Finding the biaxial strain in the (001) plane that gives Zr2BrN2Cl (Pmm2) a chosen minimum direct gap

In this example we want to find the biaxial strain in the (001) plane at which the minimum direct gap of Zr2BrN2Cl (Pmm2) comes to 1.577 eV, within 0.010 eV. We answer this with calculations using LDA in PySCF 2.15.1. For these calculations we started from crystal structures that had been relaxed with PBE+D3(BJ). Only -0.8, 0, +0.8 and +1.6 % are available as settings for the runs, and any answer must be chosen from among them.

A first run at −0.8 % gives us 1.803 eV.

Since the first run sat at the edge of the available settings and its value was too high, all remaining candidates lie on one side. Of these, +0.8 % comes next, and it gives 1.652 eV.

The last two runs define a straight line that crosses the target at around +1.59 %. At +1.6 %, the closest setting to that, the result is 1.580 eV.

The result lies within the tolerance, which means the search is finished. Reaching 1.577 eV took three runs.